The search covers 16 crystals that contain germanium, with the goal of a transverse speed of sound of 1.4 km/s to within 0.1 km/s. Candidates are calculated one by one with PET-OMAD-S as implemented in UPET.

Earlier calculations give the volume per atom of each candidate, as listed in the following table.

| candidate | structure | volume per atom (Å³) |
|---|---|---|
| HfSi2Ge2SnN8 | P1 | 11.664 |
| ZrSiGe4Sn2 | Cm | 24.588 |
| CaGe2Sn | P4/mmm | 21.577 |
| Mg2Ge | antifluorite | 21.427 |
| Cs2GeSnI6 | P4/m | 42.324 |
| GePbBi2Te5 | P1 | 32.933 |
| Ge3TeSe2 | P2/m | 22.945 |
| Si3Ge7C2 | Cm | 17.922 |
| Zr2HfTiSi3Ge | Pm | 16.758 |
| CaCo2Ge2 | I4/mmm | 15.596 |
| W2Ge3 | I4/mmm | 14.974 |
| HfSi3Ge2N8 | Pm | 11.946 |
| Mg4SiGe | P4/mmm | 21.243 |
| SrPdGe3 | I4mm | 20.192 |
| TiNbGe2 | Cmmm | 16.122 |
| Ti3TaSi3Ge | Pm | 14.880 |

Among crystals that contain germanium, a larger volume per atom has mostly gone with a lower transverse speed of sound in earlier results, and the search makes use of this.

1. The search begins with Mg4SiGe, and the calculation gives 3.9 km/s.
2. Because the last result is too high, the search moves to a crystal with a larger volume per atom, namely Cs2GeSnI6 (42.324 Å³). The result is 1.4 km/s.

This crystal meets the target of 1.4 km/s within the tolerance, and the search ends after two runs.